Sought: the biaxial strain in the (100) plane at which PdPtSi2 (Pmn2_1) has a volume per atom of 14.950 Å³, within 0.010 Å³. Calculated with PBEsol in VASP 6.6.1. The available settings are limited to 0, +0.8, +1.6 and +2.4 %.

A first run at 0 % yields 14.719 Å³.

The value so far is too low. Since stretching a crystal usually gives it more volume, the next run uses +1.6 %, which gives 14.884 Å³.

A straight line through the last two runs reaches the target at about +2.24 %. The nearest available setting, +2.4 %, gives 14.953 Å³.

This meets the target within the tolerance. The search ends after three runs.